Finding the share of Mg replaced by Zn that gives MgO (rock salt) the wanted longitudinal speed of sound

We want to know at what share of Mg replaced by Zn the longitudinal speed of sound of MgO (rock salt) comes to 9.750 km/s, give or take 0.200 km/s. To find out, we run r2SCAN in the unnamed plane-wave code. The settings we are able to run are 0, 25, 50, 75 and 100 %, and no others.

The first setting is 25 %, which gives 8.614 km/s.

Since the value is too low and one run gives no direction, we try 0 % next, which gives 9.813 km/s.

That is close enough to 9.750 km/s, and the search ends after two runs.

For the record, interpolation between runs gives about 1.3 % for exactly 9.750 km/s.